For K3TaO8 (I-42m), the task is to find the biaxial strain in the (001) plane at which the strain normal to the plane equals 0.570 % to within 0.100 %. The runs below are PBEsol calculations done in the unnamed code. Keep in mind that the settings are fixed in advance. Only -1.5, -0.75, +0.75 and +1.5 % can be used.

A first calculation at +0.75 % yields −0.518 %. To correct a value that is too low, we use the fact that a crystal that is stretched in a plane usually gets thinner across it. This leads to −0.75 %, and the run gives 0.570 %. With this result close enough to 0.570 %, the search ends after two runs.